### Tuning of the in-plane stress of GaBAs2 (P-4m2) by biaxial strain in the (001) plane

At which biaxial strain in the (001) plane does the in-plane stress of GaBAs2 (P-4m2) come to -4.226 GPa, within 0.400 GPa? This is answered by PET-MAD-S 1.6 calculations carried out in UPET 0.3.1. The settings available for runs are limited to -2, -1, +1 and +2 %.

Starting at +1 %, the result is 1.806 GPa. It is known that more stretching needs more tensile stress. With the current value too high, -1 % was therefore chosen next, and -1.951 GPa was obtained. A linear estimate from the last two runs puts the target near -2.2 %. At -2 %, the closest setting available, -4.027 GPa is obtained. Since the target is reached within the tolerance, the search is complete.